Target: a band gap of 5.9 eV, within 0.1 eV, among 12 crystals of space group P2_1/c. Each candidate is calculated in turn using r2SCAN in the unnamed code. Known values of mean atomic mass for all candidates are as follows.

```json
[
  {"candidate": "HfO2", "mean atomic mass (u)": 70.2},
  {"candidate": "LiNbO3", "mean atomic mass (u)": 29.6},
  {"candidate": "SnO2", "mean atomic mass (u)": 50.2},
  {"candidate": "TiO2", "mean atomic mass (u)": 26.6},
  {"candidate": "H5ClO2", "mean atomic mass (u)": 9.1},
  {"candidate": "WO3", "mean atomic mass (u)": 58.0},
  {"candidate": "Se", "mean atomic mass (u)": 79.0},
  {"candidate": "Ca3WO6", "mean atomic mass (u)": 40.0},
  {"candidate": "KH3O2", "mean atomic mass (u)": 12.4},
  {"candidate": "SnBr4", "mean atomic mass (u)": 87.7},
  {"candidate": "LaAs2", "mean atomic mass (u)": 96.3},
  {"candidate": "ZrO2", "mean atomic mass (u)": 41.1}
]
```

The choice is guided by earlier results for crystals of space group P2_1/c: where the mean atomic mass is higher, the band gap is mostly smaller.

A first calculation, for LiNbO3, gives 3.8 eV. As the value is below the target, H5ClO2 is chosen next for its lower mean atomic mass of 9.1 u. It yields 5.9 eV. Close enough to 5.9 eV, so this crystal is the one looked for.